The search is for one of 11 crystals of space group Pmn2_1 with a density of states near the Fermi level of 0.453 states/eV per atom, give or take 0.010 states/eV per atom. Each candidate is calculated in turn with LDA in VASP 6.6.1. Before these calculations, the structures had been relaxed with PBEsol. What we already know is the mean atomic mass of each crystal:

| candidate | mean atomic mass (u) |
|---|---|
| ZrMnSi2 | 50.58 |
| NiPdSi2 | 55.32 |
| TiNiSiGe | 51.82 |
| HfTiB2 | 61.99 |
| TiNiGe2 | 62.95 |
| CoAgGe2 | 78.02 |
| TiMnSi2 | 39.74 |
| GeSn2C | 80.52 |
| Pt2SiGe | 122.72 |
| TiNiSi2 | 40.68 |
| HfMnSi2 | 72.40 |

For crystals of space group Pmn2_1, earlier results show that mean atomic mass and density of states near the Fermi level tend to move in opposite directions: a higher mean atomic mass mostly means a lower density of states near the Fermi level. We use this to pick the next candidate. We start with CoAgGe2, which comes out at 0.399 states/eV per atom. The value lies below the target. A crystal with a lower mean atomic mass should help, so HfMnSi2 (72.40 u) is next, giving 0.453 states/eV per atom. So this is the crystal we set out to find, and it took two runs to get there.